This entry searches 11 crystals of space group P4/mmm for one whose volume per atom is 20.33 Å³ to within 0.80 Å³. Candidates are calculated one after another with PET-MAD-S 1.6, using UPET 0.3.1.

The candidates are listed below together with their known mean atomic mass.

\begin{tabular}{lr}
\hline
candidate & mean atomic mass (u) \\
\hline
YScAs2 & 70.93 \\
VAu3 & 160.46 \\
Li2InPb & 83.97 \\
Tl2BrF & 126.92 \\
BaSrTa2O6 & 68.28 \\
Rb5PBr2 & 77.27 \\
TiAl6Mo & 38.21 \\
TaNb2Mo3 & 109.10 \\
ZrHfCN & 73.93 \\
NbAl6W & 54.83 \\
ZrTiC2 & 40.78 \\
\hline
\end{tabular}

For crystals of space group P4/mmm, earlier calculations indicate that where the mean atomic mass is higher, the volume per atom is mostly larger as well. This trend steers the search.

First to be calculated is ZrHfCN, which comes out at 12.35 Å³.

That is too low, so a crystal with a higher mean atomic mass is chosen next: Li2InPb, whose mean atomic mass is 83.97 u. It gives 20.86 Å³.

The search ends with Li2InPb, whose result of 20.86 Å³ is within the tolerance. It took two runs.